A crystal with a specified work function from among films that contain silicon

We sought which of 10 films that contain silicon has a work function of 4.45 eV, within 0.01 eV, calculating the work function one candidate at a time with PBEsol in VASP 6.6.1.

The mean nearest-neighbour distance of each candidate is known from earlier calculations and is listed in the following table.

```
candidate       crystal structure                     film  mean nearest-neighbour distance (Å)
W3MoSi8(010)                 Cmmm                   11.7 Å                                2.550
Si3GeC2(010)                   Cc                   15.2 Å                                1.958
PdSi(001)                    Pnma                   12.2 Å                                2.420
HfPdSi(001)                     –  11 Å, Si at the surface                                2.548
TaWSi4(100)                  Cmmm                    4.6 Å                                2.554
ZrCuSiP(100)               P4/nmm                    7.1 Å                                2.412
TiNiSi2(100)                 Pmmn                    3.8 Å                                2.330
TiTaSi4(010)                 Amm2                    5.3 Å                                2.487
TaNbMoSi6(001)                  –  13 Å, Mo at the surface                                2.530
NiRuSiGe(010)              Pmn2_1                   11.0 Å                                2.350
```

In earlier results for films that contain silicon, crystals with a larger mean nearest-neighbour distance mostly had a smaller work function, which guides the selection here.

1. A first calculation for TiNiSi2(100) gives 4.71 eV.
2. Being too high, this led us to a candidate with a larger mean nearest-neighbour distance, namely TaNbMoSi6(001) (2.530 Å), for which the calculation gives 4.45 eV.

This matches the target of 4.45 eV within the tolerance, so this crystal is the one in question.